For SiCO4 (P2_1), the aim is to find the biaxial strain in the (010) plane at which the minimum direct gap comes to 7.255 eV within 0.020 eV. Calculations with r2SCAN+D4, carried out in VASP 6.6.1, settle the matter. The crystal structures used here had been relaxed beforehand with r2SCAN. The calculations, however, can be carried out only at the settings 0, +0.8, +1.6 and +2.4 %, and the answer must therefore be sought among these values.

Starting at 0 %, one obtains 7.362 eV. The search began at an end of the available settings, where the result proved too high. With every remaining option on the opposite side, the natural next step was +1.6 %, and it produced 7.211 eV. A straight line through the last two runs reaches the target at about +1.13 %. The nearest available setting is +0.8 %, which gives 7.289 eV. The search therefore stops here. The target value 7.255 eV lies between the results for the adjacent settings +0.8 % and +1.6 %, but both miss it by more than the tolerance allows. The better of the two is +0.8 %, with 7.289 eV, while a straight line through both results meets the target at approximately +1.15 %.